Share of In replaced by Ga as a means of setting the mean nearest-neighbour distance of AlIn3P4 (Amm2)

This section determines the share of In replaced by Ga at which AlIn3P4 (Amm2) attains a mean nearest-neighbour distance of 2.3653 Å, within 0.0050 Å, using LDA calculations carried out in CP2K. Calculations are available at 0, 33.3, 66.7 and 100 % and at no other settings.

We begin at 0 %, where the calculation yields 2.4375 Å. Too high a value from the first run, made at the end of the available range, leaves only one direction open. The next run therefore uses 66.7 % and gives 2.3643 Å. Since this falls within the tolerance, the search is complete. If the runs are interpolated, the setting for exactly 2.3653 Å comes out at about 65.8 %.